On the pressure required for a prescribed lattice parameter a of GeTeO4 (Cmmm)

For GeTeO4 (Cmmm), the pressure is sought at which the lattice parameter a comes to 6.617 Å, with a tolerance of 0.009 Å. The runs are PBEsol calculations performed in VASP. Within the present scheme, calculations are possible exclusively at 0, 5, 10, 15 and 20 GPa.

The initial run is made at 10 GPa and yields 6.654 Å. The current value is too high. It is known that pressure usually shortens the lattice parameters. The search therefore moves to 15 GPa, which yields 6.613 Å. The result is within the tolerance, so the search is complete after two runs.